Target: a density of states near the Fermi level of 0.478 states/eV per atom for GeSeS (single layer), within 0.010 states/eV per atom. Setting varied: share of S replaced by Te. Method: PBE in Quantum ESPRESSO. Only the settings 0, 25, 50, 75 and 100 % can be used here, so any value in between has to be judged from these runs.

A first calculation at 50 % returns 0.336 states/eV per atom. Since the value is too low and one run says nothing about direction, we add a run at 75 %, which yields 0.404 states/eV per atom. Right direction, not far enough. At 100 %, further along, we get 0.477 states/eV per atom. This is acceptably close to the target of 0.478 states/eV per atom, so the search is complete.